For WS2 (R3m), the question was at which strain along [0001] under uniaxial stress its band gap would equal 0.75 eV, within 0.01 eV. It was answered with LDA calculations run in SIESTA 5.4.2. The calculations could be set up only at the following settings: -1, 0, +1 and +2 %.

The first calculation was done at +2 % and gave 0.91 eV. The value from the first run, made at the edge of the available settings, was too high. This left settings on one side only. 0 % came next and gave 0.80 eV. A straight line through the last two runs reached the target at about -0.9 %. The nearest available setting was -1 %, which gave 0.75 eV. That value was close enough to 0.75 eV, and the search stopped there, having taken three runs.